# Finding the strain along [1-100] under uniaxial stress at which ZrRuMo4N6 (P3m1) attains a chosen uniaxial stress

I sought the strain along [1-100] under uniaxial stress at which the uniaxial stress of ZrRuMo4N6 (P3m1) reaches 6.14 GPa within 0.70 GPa, using PBE calculations in VASP. Calculations can be carried out only at the following settings: -2, -1, +1 and +2 %.

The initial calculation at +1 % resulted in 3.26 GPa. The value obtained so far was too low. Since more stretching needs more tensile stress, I chose +2 % as the next setting, which gave 6.31 GPa.

With this value inside the tolerance, I stopped the search after two runs in total. Between the computed settings, 6.14 GPa would be reached exactly at approximately +1.94 %.